## Finding a crystal with a given bulk modulus among crystals of space group Amm2 that contain sulfur

A crystal with a bulk modulus of 64 GPa, within 1 GPa, was sought among 11 crystals of space group Amm2 that contain sulfur. The bulk modulus was calculated for one candidate after another with Stillinger-Weber in LAMMPS. Earlier calculations have already provided the volume per atom of every candidate. These values are listed here:

| candidate | volume per atom (Å³) |
|---|---|
| Hg4TeSe2S | 28.60 |
| Zn2CdHg5Se4S4 | 25.15 |
| CdHg3TeSeS2 | 27.81 |
| Hg4TeSeS2 | 27.81 |
| Cd3HgTeSeS2 | 27.73 |
| Zn4TeS3 | 22.22 |
| Zn4Te2SeS | 24.91 |
| ZnCd3Te3S | 29.90 |
| Zn3CdSeS3 | 21.81 |
| Cd4TeSeS2 | 27.66 |
| CdHg3SeS3 | 25.74 |

The candidates were chosen with the help of earlier results for crystals of space group Amm2 that contain sulfur, in which a larger volume per atom mostly goes together with a lower bulk modulus.

For Hg4TeSeS2, the first candidate, the bulk modulus came out as 56 GPa. To bring the result up, CdHg3SeS3 was taken next, as its volume per atom of 25.74 Å³ is smaller. It gave 63 GPa. This agrees with the target of 64 GPa within the tolerance, and the search was concluded with this crystal. In total, two runs were made.